## Pressure of Ag (fcc) as a function of biaxial strain in the plane normal to [001]

At which biaxial strain in the plane normal to [001] does the pressure of Ag (fcc) reach 2.9 GPa, within 0.5 GPa? We answer this with r2SCAN calculations in the unnamed code. The accessible settings are restricted to -4.84, -2.4, -1.8, -1.12, +1.43 and +4.88 %.

Starting at -1.12 % gives 0.7 GPa. The value is too low. Since stretching a crystal lowers the pressure in it, the next setting is -4.84 %, which gives 4.3 GPa. The last two results, joined by a straight line, meet the target near -3.39 %. At -2.4 %, the closest available setting, the value is 1.7 GPa. The neighbouring settings -4.84 % and -2.4 % bracket the target of 2.9 GPa, but neither result is within tolerance. The closest is -2.4 %, with 1.7 GPa. Linear interpolation between the two reaches the target at about -3.53 %.